Here we look for a crystal among 9 crystals that contain indium with an effective electron mass of 0.231 mₑ, within 0.010 mₑ, calculating the effective electron mass with LDA in VASP 6.6.1 candidate by candidate. The band gap of each candidate comes from earlier calculations and is collected in the following table.

| candidate | structure | band gap (eV) |
|---|---|---|
| AlGaIn2O6 | Cm | 1.9 |
| Y2Sc6AlInN10 | P1 | 0.4 |
| Sc3GaIn2N6 | C2/m | 0.5 |
| MgZrInIr | F-43m | 0.8 |
| YSc2InN4 | P4/mmm | 0.4 |
| LaScAlInO6 | R3 | 2.9 |
| Al2In2SbAs3 | Pmm2 | 0.4 |
| YSc2InN4 | I4/mmm | 0.5 |
| Sc2GaInO6 | P-3m1 | 2.3 |

As a guide, earlier results show that crystals that contain indium with a larger band gap mostly have a larger effective electron mass.

First up is YSc2InN4 (P4/mmm), with a result of 0.162 mₑ. To bring the value up, a crystal with a larger band gap is needed. Sc3GaIn2N6, with a band gap of 0.5 eV, gives 0.231 mₑ. This is the crystal that was being looked for, so the search ends here.